## A target minimum optical phonon frequency among crystals of space group Pmm2 that contain selenium

Which of 14 crystals of space group Pmm2 that contain selenium has a minimum optical phonon frequency of 45.12 cm⁻¹, within 2.00 cm⁻¹? To answer this, candidates are calculated one after another with PBEsol in the unnamed code. Values of mean nearest-neighbour distance from earlier calculations are collected for all candidates in the following table.

<table>
<tr><th>candidate</th><th>mean nearest-neighbour distance (Å)</th></tr>
<tr><td>ZnCdSeS</td><td>2.42</td></tr>
<tr><td>ZnHgSeS</td><td>2.42</td></tr>
<tr><td>RbScSeO</td><td>2.34</td></tr>
<tr><td>CdHgTeSe</td><td>2.70</td></tr>
<tr><td>RbCeSeO</td><td>2.54</td></tr>
<tr><td>HgPbSeS</td><td>2.66</td></tr>
<tr><td>BeCdSeS</td><td>2.27</td></tr>
<tr><td>Zn3CdSe4</td><td>2.46</td></tr>
<tr><td>Hg4SeS3</td><td>2.56</td></tr>
<tr><td>CdPbSeS</td><td>2.64</td></tr>
<tr><td>Zn4SeS3</td><td>2.33</td></tr>
<tr><td>Cd4SeS3</td><td>2.54</td></tr>
<tr><td>BeCdTeSe</td><td>2.42</td></tr>
<tr><td>MgCdSeS</td><td>2.50</td></tr>
</table>

Earlier results for crystals of space group Pmm2 that contain selenium show that those with a larger mean nearest-neighbour distance mostly have a lower minimum optical phonon frequency. This was used to guide the choice of the next candidate.

For the first candidate, CdHgTeSe, the result is 23.25 cm⁻¹. Since the value is too low, the next candidate is Hg4SeS3, with a smaller mean nearest-neighbour distance of 2.56 Å. Its result is 20.96 cm⁻¹. Contrary to the rule of thumb, the result for Hg4SeS3 is further from the target. This means the mean nearest-neighbour distance is not all that counts, and another candidate is needed. Since the value is too low, the next candidate is ZnCdSeS, with a smaller mean nearest-neighbour distance of 2.42 Å. Its result is 59.48 cm⁻¹. A straight line through the last two results puts the target at a mean nearest-neighbour distance of about 2.47 Å. Of the remaining candidates, Zn3CdSe4 comes nearest (2.46 Å), and it gives 45.08 cm⁻¹. This crystal meets the target within the tolerance, which ended the search after four runs.